The question is which strain along [0001] under uniaxial stress gives Ni3Sn2S2 (R-3m) a mean nearest-neighbour distance of 2.3416 Å, to within 0.0010 Å, and it is answered by MACE-MPA-0 calculations in MACE. Here the available settings are -2.4, -1.2, 0, +1.2 and +2.4 %, and results exist for no others.

Starting at −2.4 %, the result is 2.3366 Å. The result up to now is too low. It is known that stretching a crystal usually moves its atoms apart, so the setting should be changed in that sense, and we therefore try 0 %, obtaining 2.3469 Å. Drawing a straight line through the last two results, we expect the target near −1.2 %. We therefore run at −1.2 %, the closest available setting, and obtain 2.3418 Å. That is close enough to the target, and the search is complete after three runs.